For Sr2HfSnO6 (P4/m), the band gap should reach 3.727 eV, give or take 0.030 eV. The setting varied is the pressure, and each run uses PBEsol in VASP 6.6.1. Runs are available only at the following settings: 0, 4, 8 and 12 GPa.

A first run at 0 GPa yields 3.506 eV. The search started at one end of the range of settings. That first value was too low, so the search has to head the other way. Trying 8 GPa gives 3.916 eV.

A straight line through the last two runs reaches the target at about 4.3 GPa. The nearest available setting is 4 GPa, which gives 3.721 eV. This is close enough to 3.727 eV, so no further runs are needed.

The following table gathers every run described so far, listed in the order they were done.

| pressure (GPa) | band gap (eV) |
|---|---|
| 0 | 3.506 |
| 8 | 3.916 |
| 4 | 3.721 |